## Share of Sn replaced by Ge as a means of setting the density of Si7Sn (Cm)

For Si7Sn (Cm), the question is which share of Sn replaced by Ge brings the density to 2.85 g/cm³, within 0.01 g/cm³. This is answered by calculations with PBEsol in VASP. Runs are limited to 0, 33.3, 66.7 and 100 %, and no intermediate settings are available.

The initial calculation at 100 % yields 2.75 g/cm³. A value that is too low at the outermost setting leaves only one direction for the search. The next run therefore used 33.3 %, and the value obtained was 2.95 g/cm³.

From the last two runs, a linear estimate puts the target at roughly 67 %. The run at 66.7 %, the nearest available setting, gives 2.85 g/cm³. This lies within the tolerance, and the search is complete after three runs in total.